We search 11 crystals that contain sulfur for one with a minimum direct gap of 5.8 eV, give or take 0.1 eV, running rev-vdW-DF2 in CP2K for one candidate at a time. The structures come from an earlier relaxation with r2SCAN, a different method from the one used here. We already have the mean atomic mass of each candidate, listed here:

```
candidate,mean atomic mass (u)
BaTiAg2S4 (I222),66
BaSnS2 (P2_1/c),80
MgZnSeS (P3m1),50
SrAgSF (P4/nmm),62
MgSO4 (Cmcm),20
Pb4TeSe2S (C2/m),143
CsTaS3 (P6_3mc),82
Zn5TeSeS3 (Imm2),63
TiSn3Se2S6 (C2),63
GaInS3 (C2/m),56
ZnS (R3m),49
```

For crystals that contain sulfur, earlier results link a higher mean atomic mass to a smaller minimum direct gap in most cases. That guides which candidate comes next. First candidate: Zn5TeSeS3. Its minimum direct gap comes out at 1.0 eV. Since the value is too low, we try MgSO4, which has a lower mean atomic mass (20 u). Result: 5.8 eV. This is the crystal we want, and the search ends.